Which of 10 crystals that contain aluminium has a formation energy of −1.616 eV/atom, within 0.050 eV/atom? Calculations with PBEsol in VASP 6.6.1 answer this, one candidate at a time. Previous calculations have already established the volume per atom of the candidates, and these values are listed here.

\begin{tabular}{lr}
\hline
candidate & volume per atom (Å³) \\
\hline
AlAgO2 (R3m) & 12.3 \\
Li3Al5 (P2/m) & 16.1 \\
ScAl2Ga5O12 (R3) & 9.7 \\
Sc2AlGa2N5 (C2/m) & 10.0 \\
Al2In2AsN3 (Cm) & 15.3 \\
Ti5Al10Ru (P4mm) & 15.3 \\
Hf2Al3Ir (R-3m) & 16.4 \\
AlFe2As3O9 (Cmmm) & 10.2 \\
La3AlN (Pm-3m) & 25.4 \\
Al2CuRh (C2/m) & 13.5 \\
\hline
\end{tabular}

In earlier results for crystals that contain aluminium, the volume per atom and the formation energy have mostly risen together, so that a larger volume per atom points to a higher formation energy. This serves as a guide for the search. Taking Al2In2AsN3 as the first candidate, we obtain a formation energy of −0.441 eV/atom. Being too high, this points towards a smaller volume per atom. The candidate ScAl2Ga5O12, with a volume per atom of 9.7 Å³, gives −2.444 eV/atom. A straight line through the last two results puts the target at a volume per atom of about 12.0 Å³. Of the candidates left, AlAgO2 comes nearest, with 12.3 Å³, and it gives −1.600 eV/atom. With this value inside the tolerance, the crystal in question has been found.